Matching a target substitution energy within a set of point defects in crystals that contain germanium

The aim of this numerical experiment is to find, among 11 point defects in crystals that contain germanium, one whose substitution energy is 0.334 eV within 0.080 eV. The substitution energy is calculated with SevenNet-l3i5 in SevenNet, one candidate at a time.

The starting point is the change in volume per atom of the candidates, taken from earlier calculations and given in the following table.

\begin{tabular}{lrrr}
\hline
candidate & crystal structure & defect & change in volume (\%) \\
\hline
Ta2NbGe6 & C222 & Ti-doped, cell of 36 atoms & -0.001 \\
GeN2 & Pa-3 & B-doped, cell of 24 atoms & 1.713 \\
CaGaGe & P6\_3/mmc & As-doped, cell of 36 atoms & 0.179 \\
SiGeSn2O8 & Cmmm & Sb-doped, cell of 48 atoms & 2.258 \\
SiGeSn2 & P3m1 & As-doped, cell of 32 atoms & 0.625 \\
Ge & diamond & Sb-doped, cell of 32 atoms & 1.483 \\
Si3Ge7 & R3m & Sb-doped, cell of 30 atoms & 1.581 \\
Ge2SnN4 & Imma & Si-doped, cell of 28 atoms & 8.171 \\
SiGeO4 & C2 & Cl-doped, cell of 36 atoms & 2.019 \\
SiGe2 & P3m1 & As-doped, +4.5\% biaxial strain in the (0001) plane, cell of 24 atoms & 0.290 \\
Nb3Ge & Pm-3n & Bi-doped, cell of 32 atoms & 1.813 \\
\hline
\end{tabular}

Earlier results for point defects in crystals that contain germanium show that those with a larger change in volume per atom mostly also have a higher substitution energy, and this guides the choice of the next candidate. The calculation for Si-doped Ge2SnN4, the first candidate, yields 1.677 eV. The result is above the target, so we continue with Sb-doped SiGeSn2O8, a candidate with a smaller change in volume per atom (2.258 %), and obtain 1.007 eV. To bring the value down toward the target, a crystal with a smaller change in volume per atom is chosen next: As-doped SiGeSn2, at 0.625 %, which gives 0.001 eV. By a straight line through the last two results, the target lies near a change in volume per atom of 1.166 %. Sb-doped Ge comes closest among the rest (1.483 %) and gives 0.303 eV. Since the value falls inside the tolerance, the search ends here with this crystal as the one sought.